Task: find the share of Si replaced by Sn at which the lattice parameter a of SiC (zinc blende) reaches 5.03 Å within 0.03 Å, using MACE-MPA-0+D3(BJ) calculations in MACE. The search is restricted to the settings 0, 25, 75 and 100 %.

The run at 75 % comes out at 4.88 Å. Too low, but which way to go is not yet known. At 0 %: 4.36 Å.

A straight line through the last two runs reaches the target near 97 %. The nearest available setting, 100 %, gives 5.01 Å. This lies within the tolerance. Done after three runs.